Using the unnamed code with PBEsol, we search for the pressure at which La2TiRuO6 (P4/mmm) reaches a change in volume per atom of -3.540 %, within 0.100 %. Calculations are available only at the following settings: 2, 4, 6 and 8 GPa.

Our starting point is 6 GPa, which gives -2.691 %.

This is too high, and a single run does not show which way to go. So a second run is made at 8 GPa. It gives -3.515 %.

That is close enough to -3.540 %, and the search stops after two runs.